**How share of C replaced by Si controls the bulk modulus of C (diamond)**

At what share of C replaced by Si does the bulk modulus of C (diamond) reach 456.34 GPa, within 20.00 GPa? Calculations with Tersoff in LAMMPS 22 Jul 2025 answer this. Each run must use one of the listed settings. These are 0, 12.5, 50, 87.5 and 100 %.

The first run, at 50 %, gives 224.24 GPa. This falls short of the target. A single point cannot show the way. At 100 %, the second run gives 99.22 GPa. This step made things worse. A run on the other side, at 12.5 %, gives 351.05 GPa. Closer, but not there. A run further on, at 0 %, gives 446.20 GPa. The search ends at 0 %. Its value of 446.20 GPa lies within the tolerance. Total: four runs.